## Tuning the density of SrCaSn (Pnma) by share of Sn replaced by Ge

We search for the share of Sn replaced by Ge that brings the density of SrCaSn (Pnma) to 4.035 g/cm³ ± 0.020 g/cm³, using PBEsol in GPAW. No settings other than 0, 25, 50, 75 and 100 % can be run.

A first calculation at 75 % returns 3.803 g/cm³. The result falls short of the target. A run at 25 % shows which way to move, giving 3.962 g/cm³.

A linear estimate from the last two points gives about 2 %. The closest setting available, 0 %, gives 4.035 g/cm³. The tolerance is met, and the search concludes.

Table of all runs in chronological order:

```
share replaced (%)  density (g/cm³)
75                            3.803
25                            3.962
0                             4.035
```